We want the entropy at 298 K of HgTe (zinc blende) to be 50.26 J/(K·mol of atoms), give or take 0.70 J/(K·mol of atoms). The setting we change is the share of Hg replaced by Mg. Each run is a PBEsol calculation in Quantum ESPRESSO. The calculations can be done at 0, 25, 50, 75 and 100 %. No other settings are available.

At 50 %, the first run gives 46.23 J/(K·mol of atoms). The result is too low. To see which way to go, we need a second run. At 100 % we get 38.84 J/(K·mol of atoms). The linear estimate from the last two runs is about 23 %. The nearest setting is 25 %. There we get 49.78 J/(K·mol of atoms). That falls within the tolerance. We are done after three runs.